This search asks which of 9 crystals of space group P4/mmm that contain oxygen has a band gap of 0.9 eV to within 0.1 eV. Candidates are calculated one by one with TPSS, using VASP. Here are the formation energies of the candidates, from calculations done before.

```
candidate   formation energy (eV/atom)
BaTaNO2                          -2.37
Sr3Hf2SnO9                       -3.05
Sr3Zr2SnO9                       -2.98
Sr3Ti2SnO9                       -2.90
Cs2BaV4O12                       -2.47
Ba2TaGaO6                        -2.78
BaTaPO2                          -1.98
Cs2CaV4O12                       -2.44
Ba2LaTaO6                        -2.89
```

Earlier work on crystals of space group P4/mmm that contain oxygen shows that their band gaps mostly fall as their formation energies grow, so the formation energy of a candidate is a fair guide to its band gap.

First we calculate Cs2BaV4O12 and obtain 2.7 eV. Too high, so we pick a higher formation energy. For BaTaPO2, with -1.98 eV/atom, we get 0.0 eV. Since the value is too low, we move to BaTaNO2, which has a lower formation energy (-2.37 eV/atom). The result is 0.4 eV. We need a higher value, so we choose Cs2CaV4O12 with its lower formation energy of -2.44 eV/atom. It gives 2.5 eV. The search ends here without a match. Going by the results so far and the rule that guided the search, the crystal we want should have a formation energy between -2.44 eV/atom and -2.37 eV/atom, but none of the candidates we have not yet tried falls in that range. The closest result was that of BaTaNO2, at 0.4 eV.